Calculations with GPAW 26.7.0 at the HSE06@PBE level are employed to determine the biaxial strain in the (001) plane at which the minimum direct gap of PtSnS4 (P2/m) equals 1.694 eV within 0.009 eV. Structural relaxation preceded the calculations and was performed with PBE+D3(BJ). It should be kept in mind that the available settings are limited to -2.25, -1.5, -0.75 and 0 %.

The first run, at −2.25 %, gives 1.523 eV. A value that is too low at the very end of the range leaves only the settings on one side to be tried, and the search accordingly moved to −0.75 %, where the result was 1.646 eV.

A linear estimate based on the two latest runs gives roughly −0.16 %, and the calculation at the closest available setting, 0 %, returns 1.693 eV. The run at 0 %, giving 1.693 eV, satisfies the target, and the search ends after three runs.